The aim is to identify, among 11 crystals that contain sulfur, a crystal whose minimum direct gap is 3.2 eV to within 0.1 eV. Candidates are calculated one after another with PBE0@PBE using GPAW. Before the present calculations, each structure was relaxed with PBE.

Listed below is the mean atomic mass of each candidate, which is known beforehand.

| candidate | structure | mean atomic mass (u) |
|---|---|---|
| NbAu3Se3S | R3m | 119 |
| HfS2 | Fd-3m | 81 |
| GaInS3 | C2/m | 56 |
| MgCd2SeS2 | P3m1 | 65 |
| Zn4SeS3 | P3m1 | 55 |
| Pb6SeS5 | P-3m1 | 124 |
| Li8S3O | Pm-3m | 14 |
| K3S2O | P3 | 33 |
| BeCd2Se2S | Imm2 | 71 |
| Ge5Te3SeS | Cm | 86 |
| Zn2SeS | P-4m2 | 60 |

Earlier results for crystals that contain sulfur show that those with a higher mean atomic mass mostly have a smaller minimum direct gap. This guides the choice of the next candidate.

1. Calculated first, MgCd2SeS2 has a minimum direct gap of 2.6 eV.
2. This result is too low. A crystal with a lower mean atomic mass is therefore next. This is Zn4SeS3, with a mean atomic mass of 55 u. It gives 3.2 eV.

As the result falls within the tolerance, this crystal is the one the search was for.